### Finding a crystal with a set formation energy among crystals that contain nickel

This part of the report searches 12 crystals that contain nickel for one with a formation energy of -1.309 eV/atom, within 0.070 eV/atom, and the formation energy of each candidate is calculated in turn with PBEsol in VASP 6.6.1.

Since the mean atomic mass is already available for every candidate, it is given in the following table.

```
candidate    structure  mean atomic mass (u)
MgCr2NiO8         C2/m                    26
NiPt5SiGe3        Amm2                   128
Li4Mn3NiO8        R-3m                    24
ZnNiAuPd        P4_222                   107
MgNi2O3          P-3m1                    32
TlNi2Se2        I4/mmm                    96
MgCo4NiO8        F-43m                    32
NiCu5             Cmmm                    63
NiPt4WMoSi5         Pm                   105
FeNi2S4         spinel                    43
Mn2Ni5Pt          Pmmm                    75
Ni3Ag4          I4/mmm                    87
```

For crystals that contain nickel, earlier results indicate that a higher mean atomic mass usually goes together with a higher formation energy. This helped in deciding which candidate to try.

The search begins with NiPt4WMoSi5, for which the calculation gives -0.498 eV/atom.

Because the last result is too high, NiCu5 was taken next, as its mean atomic mass of 63 u is lower, and the calculation gives 0.002 eV/atom.

The value for NiCu5 moved away from the target instead of toward it, so the mean atomic mass is not the whole story, and further candidates were tried. Since the result is too high, I chose a crystal with a lower mean atomic mass next, namely Li4Mn3NiO8 (24 u), and it gives -1.815 eV/atom.

Since the result is too low, I chose a crystal with a higher mean atomic mass next, namely MgNi2O3 (32 u), and it gives -1.320 eV/atom.

As this falls within the allowed deviation from -1.309 eV/atom, this crystal is the one that was sought, and the search stopped here.